At which share of Te replaced by S does the formation energy of Ti3WTe3Se5 (P3m1) come to -0.63 eV/atom, within 0.02 eV/atom? Calculations with rVV10, run in VASP 6.6.1, are used to answer this. Runs can be performed at the following settings only: 0, 33.3, 66.7 and 100 %.

First, 66.7 % is tried, giving -0.84 eV/atom. This is too low. With one run, the direction is not yet known, so a second run is made at 0 %, giving -0.63 eV/atom. With this, the target of -0.63 eV/atom is matched within the tolerance. The search ends here.